This search looks for the shear strain between [110] and [001] that brings the mean nearest-neighbour distance of CsPbBr3 (cubic perovskite) to 3.176 Å within 0.001 Å. All runs use PBEsol in VASP. Only the settings 0, +1.8, +3.6 and +5.4 % were available for the runs.

At +1.8 %, the first run yields 3.171 Å. This is too low, and one run does not show which way to go, so a second run is made at 0 %. It gives 3.176 Å. Here the target of 3.176 Å is met within the tolerance, after two runs in total.